Which of 9 crystals of space group P6_322 has a lattice parameter a of 5.45 Å, within 0.02 Å? I calculated the lattice parameter a with PET-OMAD-S in UPET, one candidate at a time. For all candidates, the mean atomic mass was known beforehand. It is listed here.

| candidate | mean atomic mass (u) |
|---|---|
| Al5W | 53 |
| ZrMo2N3 | 54 |
| Hf3CN2 | 96 |
| NbAl5 | 38 |
| Al5Mo | 38 |
| Nb3CN2 | 53 |
| TaAl5 | 53 |
| Nb3C2N | 53 |
| LiTaO3 | 47 |

Among crystals of space group P6_322, earlier results show that those with a higher mean atomic mass mostly have a larger lattice parameter a. I used this to guide the choice.

1. I started with Nb3C2N, which gives 5.25 Å.
2. That is too low, so I turned next to a crystal with a higher mean atomic mass: ZrMo2N3, whose mean atomic mass is 54 u. It gives 5.03 Å.
3. The rule of thumb failed for ZrMo2N3, whose result moved away from the target. The mean atomic mass is not the only factor, so I went on with the search. Since the result is too low, the next candidate has a higher mean atomic mass. I chose Hf3CN2 (96 u), which gives 5.46 Å.

I therefore take this crystal as the answer to the search, after three runs in total.